**Finding the biaxial strain in the (001) plane that gives ZnTe (zinc blende) a chosen volume per atom**

This entry seeks the biaxial strain in the (001) plane at which ZnTe (zinc blende) has a volume per atom of 28.00 Å³. A deviation of 0.03 Å³ is accepted. The runs use PBE+D3(BJ) in Quantum ESPRESSO. The permitted settings are -0.8, 0, +0.8 and +1.6 %. Runs at other settings are not possible.

A first calculation at +1.6 % yields 28.53 Å³.
It is known that stretching a crystal usually gives it more volume. The value reached so far is too high. The next run therefore uses +0.8 %. Its result is 28.36 Å³.
A straight line through the last two runs reaches the target at about -0.89 %. The nearest available setting is -0.8 %. It gives 27.99 Å³.
This value counts as a match for the target of 28.00 Å³. The search ends here.

All runs described above appear in the following table. They are given in the order of execution.

| strain (%) | volume per atom (Å³) |
|---|---|
| 1.6 | 28.53 |
| 0.8 | 28.36 |
| -0.8 | 27.99 |